For MgO (rock salt), which biaxial strain in the (110) plane gives a density of 3.446 g/cm³, within 0.009 g/cm³? I find out by running PBE calculations in SIESTA. You can choose among -0.8, 0, +0.8 and +1.6 %, since these are the settings at which runs can be done.

The first calculation is at 0 %. It gives 3.417 g/cm³.

With the value too low, I look at what we know: stretching a crystal usually lowers its density. This points me to -0.8 %, and that run gives 3.463 g/cm³. The search ends without a match. The target of 3.446 g/cm³ lies between the results for -0.8 % and 0 %, which are neighbours, yet both miss the tolerance. I report -0.8 % as the closest, with 3.463 g/cm³. Interpolating linearly between the two gives about -0.50 %.